**On the strain along [100] under uniaxial stress required for a specified volume per atom in Ca2Li2SbAs (Pmm2)**

The question considered here is which strain along [100] under uniaxial stress brings the volume per atom of Ca2Li2SbAs (Pmm2) to 22.970 Å³, to within 0.050 Å³. It is answered by calculations in UPET with PET-MAD-S 1.6. Runs were possible at -2.4, -1.2, 0, +1.2 and +2.4 % only, and the discussion below is confined to these settings.

The search begins at 0 %, where the result is 23.471 Å³.

At −2.4 %, the calculation gives 22.962 Å³. This setting was selected because the preceding value was too high and because stretching a crystal usually gives it more volume. This lies within the tolerance, and the search therefore ends after two runs.